Pressure required for a given elastic constant C11 in ZnS (zinc blende)

The pressure at which ZnS (zinc blende) attains an elastic constant C11 of 132 GPa, within 2 GPa, is sought through calculations with PBEsol in Quantum ESPRESSO. Values exist only at 0, 3, 6, 9 and 12 GPa, with no intermediate settings.

Initially, at 0 GPa, the value is 108 GPa.

A value below the target at the outermost setting leaves settings on one side only. The next, 6 GPa, yields 131 GPa. This is within the tolerance of the target, and the search ends.